For C (Ia-3) I look for the biaxial strain in the (110) plane that brings the volume per atom to 5.375 Å³, give or take 0.020 Å³, using SCC-DFTB in DFTB+ 25.1. My calculations are restricted to -2.4, -1.2, 0, +1.2 and +2.4 %, so the answer has to come from those runs.

Run 1, at +1.2 %, gives 5.721 Å³.

Stretching a crystal usually gives it more volume. With the current value too high, that points me to -1.2 %, and the run there gives 5.484 Å³.

The linear estimate from the last two runs is about -2.3 %. Nearest setting available: -2.4 %. Result: 5.367 Å³.

The result matches the target of 5.375 Å³ closely enough, so I end the search.